# Finding the biaxial strain in the (001) plane that gives BaSnO3 (cubic perovskite) the wanted density

The question addressed here is at which biaxial strain in the (001) plane the density of BaSnO3 (cubic perovskite) reaches 6.826 g/cm³, within 0.007 g/cm³, and calculations with SevenNet at the SevenNet-0 level are used to answer it. In practice this question can only be addressed at -0.5, 0, +0.5 and +1 %, since these are the only settings at which runs are possible.

A calculation at 0 % provides the starting value of 6.876 g/cm³. The result so far was too high, and since stretching a crystal usually lowers its density, the next run used +1 %, which gave 6.785 g/cm³. Drawing a straight line through the last two points suggests roughly +0.55 %, so the run is made at the nearest setting, +0.5 %, which yields 6.830 g/cm³. This value is within the tolerance of the target, so no further runs were needed, and the search was complete after three runs.